Calculations with rev-vdW-DF2 in VASP 6.6.1 are performed on one candidate at a time to find which of 10 crystals that contain tungsten has a formation energy of −0.47 eV/atom, within 0.04 eV/atom.

For each candidate, the volume per atom obtained in earlier calculations is given in the table below.

```
candidate           volume per atom (Å³)
Ti2W2Te5Se3 (P3m1)                  24.4
Pt3WTe8 (Imm2)                      26.2
WMo3S8 (Imm2)                       17.9
Zr2WSnS8 (P3m1)                     21.2
WMoTe4 (C2/m)                       25.4
W3MoTe6Se2 (Pm)                     24.5
W2MoSe2S4 (Cm)                      18.8
WSiC2O8 (P3)                        18.3
WSe2 (P6_3/mmc)                     20.6
TaW3Se8 (Pmm2)                      20.9
```

Among crystals that contain tungsten, a larger volume per atom has been found in earlier results to go mostly with a higher formation energy, and the selection was guided accordingly. A value of −1.02 eV/atom is found for the first candidate, WMo3S8. This result is too low, so a crystal with a larger volume per atom is taken next: Zr2WSnS8, with a volume per atom of 21.2 Å³. It gives −1.09 eV/atom. Contrary to expectation, the calculation of Zr2WSnS8 moves the result away from the target. The volume per atom is thus not all that counts, and the search is continued. To raise the result, a crystal with a larger volume per atom is selected: Pt3WTe8 (26.2 Å³). Its calculation yields −0.04 eV/atom. A straight line through the last two results places the target at a volume per atom of about 24.2 Å³. Of the remaining candidates, Ti2W2Te5Se3 comes nearest (24.4 Å³) and gives −0.49 eV/atom. This crystal meets the target within the tolerance and is thus the one being looked for.